## The substitution energy of point defects in crystals that contain silicon: a screening study

Among 10 point defects in crystals that contain silicon, a crystal with a substitution energy of 1.59 eV, within 0.10 eV, is sought. Each candidate is calculated in turn with r2SCAN using the unnamed plane-wave code.

Values of change in volume per atom for all candidates are available from previous calculations:

\begin{tabular}{lrrr}
\hline
candidate & crystal structure & defect & change in volume (\%) \\
\hline
ZrSiO4 & I4\_1/a & As-doped, cell of 24 atoms & 7.567 \\
Pt2Si3 & P6\_3/mmc & Ni-doped, cell of 40 atoms & -1.183 \\
CdCu2SiS4 & Pmn2\_1 & Cl-doped, cell of 32 atoms & 3.088 \\
ZnCu2SiTe4 & I-42m & Hg-doped, cell of 32 atoms & 1.370 \\
TiSiC2 & Cm & P-doped, cell of 40 atoms & 2.765 \\
CuAgHgSiSe4 & I-4 & In-doped, cell of 32 atoms & 0.733 \\
W2MoSi6 & C222 & Nb-doped, cell of 36 atoms & 0.669 \\
NiSi2 & fluorite & Mo-doped, cell of 48 atoms & 1.601 \\
Ag2SiTe3 & Cmc2\_1 & Au-doped, cell of 36 atoms & -0.325 \\
SiS2 & I-42d & Bi-doped, cell of 48 atoms & 2.980 \\
\hline
\end{tabular}

Among point defects in crystals that contain silicon, those with a larger change in volume per atom have mostly had a higher substitution energy in earlier results, and the search uses this as a guide.

The search starts with As-doped ZrSiO4, which gives 9.38 eV. This is above the target, so the next candidate has a smaller change in volume per atom: In-doped CuAgHgSiSe4, with a change in volume per atom of 0.733 %. It gives -0.29 eV. Drawing a straight line through the two latest results gives a change in volume per atom of roughly 2.062 %. Among the candidates left, Mo-doped NiSi2 (1.601 %) is closest and gives 1.43 eV. The value lies below the target, so Bi-doped SiS2, whose change in volume per atom is larger at 2.980 %, is calculated next. It gives 2.80 eV. Since the value exceeds the target, a crystal with a smaller change in volume per atom is chosen next. This is P-doped TiSiC2, at 2.765 %, which gives 1.55 eV. This matches the target within the tolerance, so this crystal is the one sought.